Among 11 crystals of space group R-3m, I want one whose elastic constant C11 is 45.90 GPa, within 10.00 GPa. I run optB88-vdW in CP2K, one candidate after another. Earlier calculations give the formation energy of each candidate:

```
candidate  formation energy (eV/atom)
GeSnN2                          0.514
Sc2Te2Se                       -1.502
ZrGeN2                         -0.768
LaTlSe2                        -1.502
LiAlS2                         -1.491
LaTlTe2                        -1.188
As2Te2Se                       -0.092
Bi2Te2Se                       -0.338
CsBiS2                         -0.945
CsLaTe2                        -1.588
HfGeN2                         -0.867
```

Among crystals of space group R-3m, a higher formation energy has mostly gone with a higher elastic constant C11 in earlier results. This guides my choice. The first calculation, for CsBiS2, gives 69.35 GPa. The result is above the target, so the next pick has a lower formation energy. That is LaTlTe2, with -1.188 eV/atom, and it gives 54.55 GPa. So this is the one, and I stop here.